This memo describes a search for the biaxial strain in the (111) plane at which Sr3SbN (Pm-3m) has a phonon-limited hole mobility at 300 K of 141 cm²/(V s), within 1 cm²/(V s). Each run is a calculation with PBEsol in Quantum ESPRESSO. The mobility also draws on other calculations: HSE06 bands from VASP, and GGA electron–phonon couplings from Quantum ESPRESSO. Only the settings 0, +0.8, +1.6 and +2.4 % can be used for the calculations.

At +1.6 %, the first calculation gives 138 cm²/(V s). The result is too low. To see which way to move, a second run is made at 0 %, giving 148 cm²/(V s).

The straight line through the last two points crosses the target at about +1.12 %. Running at +0.8 %, the closest available setting, gives 141 cm²/(V s). This is within the tolerance, so the search ends here after three runs.